We used VASP 6.6.1 with r2SCAN to work out which pressure gave Y2GaInS6 (P-6m2) a change in volume per atom of −3.40 %, allowing 0.20 % either way. Only the settings 1.5, 3, 4.5 and 6 GPa are admissible for the calculations.

We started at 6 GPa and got −6.46 %.

That first run, at the outermost setting, gave a value that was too low. Nothing lay past it, so we went the other way to 3 GPa, and the result was −3.52 %. This was close enough to −3.40 %, so no further runs were needed.